## A target elastic constant C33 among crystals that contain niobium

Which of 16 crystals that contain niobium has an elastic constant C33 of 314.1 GPa, within 10.0 GPa? We answer this one candidate at a time. Each calculation uses PET-OMat-S in UPET.

The formation energies below are taken from earlier calculations, one per candidate.

```json
[
  {"candidate": "TaNb2VN4", "structure": "R3m", "formation energy (eV/atom)": -0.9516},
  {"candidate": "NbSi2C3", "structure": "P3m1", "formation energy (eV/atom)": 0.0226},
  {"candidate": "TaNbWC3", "structure": "P3m1", "formation energy (eV/atom)": -0.3056},
  {"candidate": "NbSiP", "structure": "P4/nmm", "formation energy (eV/atom)": -0.6790},
  {"candidate": "Nb2Co3Ru", "structure": "P6_3/mmc", "formation energy (eV/atom)": -0.1615},
  {"candidate": "Nb2Fe8WMo", "structure": "P3m1", "formation energy (eV/atom)": -0.0648},
  {"candidate": "Ta2NbVSi2", "structure": "P3m1", "formation energy (eV/atom)": 0.0260},
  {"candidate": "Ta2NbGe3", "structure": "P-3m1", "formation energy (eV/atom)": 0.0393},
  {"candidate": "TaNbN", "structure": "P3m1", "formation energy (eV/atom)": -0.8212},
  {"candidate": "Nb3V2N5", "structure": "I4/mmm", "formation energy (eV/atom)": -0.9464},
  {"candidate": "NbMo3", "structure": "P4/mmm", "formation energy (eV/atom)": -0.0672},
  {"candidate": "TaNb4N5", "structure": "R-3m", "formation energy (eV/atom)": -0.9093},
  {"candidate": "YNbC2", "structure": "R-3m", "formation energy (eV/atom)": -0.4642},
  {"candidate": "ZrNb4CrN6", "structure": "P3m1", "formation energy (eV/atom)": -0.9872},
  {"candidate": "Nb8GaNi2Si", "structure": "P422", "formation energy (eV/atom)": -0.2670},
  {"candidate": "ZrNb5CN5", "structure": "P3m1", "formation energy (eV/atom)": -1.0564}
]
```

Earlier results for crystals that contain niobium show a pattern. Those with a higher formation energy mostly have a lower elastic constant C33. This guides the choice.

The search begins with Nb3V2N5. It gives 517.6 GPa. This is too high. So a crystal with a higher formation energy comes next. That is Nb2Co3Ru, with a formation energy of -0.1615 eV/atom. It gives 319.1 GPa. This crystal meets the target of 314.1 GPa. The search stops here.